**Screening crystals of space group Pmm2 that contain tin for a given density**

To find which of 14 crystals of space group Pmm2 that contain tin has a density of 4.271 g/cm³ within 0.200 g/cm³, I calculated the candidates one by one with SevenNet-0 in SevenNet 0.13.0.

The following table lists the mean atomic mass of each candidate, which was known before the search.

```
candidate   mean atomic mass (u)
Co3Cu3Sn2                  75.61
Ni3Cu3Sn2                  75.52
HfTiSn2O6                  55.98
ZrSnPb2O6                  72.03
TiSnSeO2                   55.51
Si4Ge3Sn                   56.12
Cu6GeSn                    71.58
BaSrSnPbO6                 64.69
Li3Ag3Sn2                  72.73
HfSnPb2O6                  80.76
TiSnPb2S6                  77.33
BaSn2PbO6                  67.79
ZrTi2SnO8                  36.14
Si5Ge6Sn                   57.91
```

I picked the next candidate using a trend seen in earlier results for crystals of space group Pmm2 that contain tin, where those with a higher mean atomic mass mostly also have a higher density.

The density of Si4Ge3Sn, the first candidate, is 4.033 g/cm³. Since the result falls short of the target, the next candidate has a higher mean atomic mass. I took Si5Ge6Sn (57.91 u) and obtained 4.199 g/cm³. That is within the tolerance of the target, and I stopped the search at this crystal.